The question here is at which biaxial strain in the (010) plane the in-plane stress of Pt4SiGe3 (Pm) reaches 1.6 GPa, within 0.2 GPa. Calculations with MACE-MPA-0 in MACE answer it. One thing to be aware of is that the setting cannot be varied freely. Runs are possible at -1, -0.5, +0.5 and +1 % and at no other values.

A first run at +0.5 % gives 0.8 GPa. The current result is too low, and more stretching needs more tensile stress. Putting those two together, the next setting to try was +1 %. It gave 1.5 GPa. Since this is within the tolerance, the search is finished, with two runs in total.